Target: a density of 2.894 g/cm³ for K2NaMnF6 (I4/mmm), within 0.010 g/cm³. Setting varied: biaxial strain in the (001) plane. Method: PBE in GPAW. Values are available at -2.4, -1.2, 0, +1.2 and +2.4 %. Other settings have no entries.

At 0 %, the first run gives 2.951 g/cm³. The current value is too high. The next setting is +2.4 %, because stretching a crystal usually lowers its density. The result is 2.850 g/cm³. A linear estimate places the target at about +1.4 %. So the next run is at +1.2 %, which gives 2.900 g/cm³. The result is within the tolerance, so no further run is needed.

Each run described above appears in the table below, in order.

| strain (%) | density (g/cm³) |
|---|---|
| 0 | 2.951 |
| 2.4 | 2.850 |
| 1.2 | 2.900 |